Among 10 crystals that contain tin, we look for one with an effective hole mass of 1.37 mₑ, within 0.06 mₑ. Each candidate is calculated in turn with PBE in VASP. Known from earlier work, the minimum direct gap of each candidate is shown below.

```
candidate            minimum direct gap (eV)
HfGeSn2O8 (P2/m)                       1.238
Sn3Pb4Te7 (C2/m)                       0.369
BaAl2SnO6 (Imm2)                       0.984
Rb2Sn2O3 (R-3m)                        1.227
KSn2BiO6 (C2/m)                        1.955
GeSn5O6 (Cm)                           1.217
Si5Ge6Sn (C2)                          0.619
HfSnS4 (I-4)                           1.633
Si5Sn3 (C2/c)                          0.573
CsRbSn2Br6 (P4/mmm)                    0.659
```

Earlier results for crystals that contain tin show that those with a larger minimum direct gap mostly have a larger effective hole mass. This guides the choice among the candidates.

For Rb2Sn2O3, calculated first, the result is 0.25 mₑ.

The result is below the target. We turn to KSn2BiO6, whose minimum direct gap is larger at 1.955 eV, and obtain 1.36 mₑ.

Its value matches the target of 1.37 mₑ within the tolerance, so this is the crystal the search looked for.